The task was to identify, among 12 crystals of four elements, a crystal with a formation energy of -0.28 eV/atom ± 0.06 eV/atom. I calculated candidates one by one using PBE+D3 in SIESTA 5.4.2. Earlier calculations provide the volume per atom for all candidates. I list them here.

| candidate | structure | volume per atom (Å³) |
|---|---|---|
| BiSbTe2Se | Cm | 32.347 |
| Ba3In2Se3O3 | Imm2 | 25.704 |
| AlGaAg2Te4 | I-4 | 30.942 |
| Mg6TeSeS4 | R3 | 25.072 |
| AlGa2InSb4 | P3m1 | 31.291 |
| Al2Ga2SiO8 | C2/m | 10.134 |
| SiSnPb2O6 | R-3 | 12.116 |
| InAgP2O6 | C2 | 12.819 |
| CsRb3Na2O6 | Pmm2 | 20.635 |
| CdHgSeS | R3m | 27.685 |
| Sb4SeS3I4 | Pm | 31.066 |
| Bi2IBrO2 | P4mm | 23.342 |

I guide the choice by a trend seen in earlier results for crystals of four elements: those with a larger volume per atom mostly have a higher formation energy. My first calculation was for Ba3In2Se3O3. It gave -1.74 eV/atom. To bring the value up, I picked AlGa2InSb4, with a larger volume per atom (31.291 Å³), and got -0.13 eV/atom. A straight line through the last two results puts the target at a volume per atom of about 30.770 Å³. Of the remaining candidates, AlGaAg2Te4 comes nearest (30.942 Å³), and it gave -0.26 eV/atom. With this result inside the tolerance, I have found the crystal, after three runs.